Calculations with PBE in VASP 6.6.1 are used to track down the strain along [010] under uniaxial stress at which the volume per atom of Sc4In3N7 (C2/m) comes to 12.14 Å³, allowing a margin of 0.01 Å³. Runs are available at -2, -1, 0, +1 and +2 % and at no other settings.

The first run, at 0 %, gives 12.20 Å³. It is known that stretching a crystal usually gives it more volume. Since the value found so far is too high, the search shifts accordingly to -1 %, where the result is 12.14 Å³. With that, the target of 12.14 Å³ is met within the tolerance, and two runs turned out to be enough.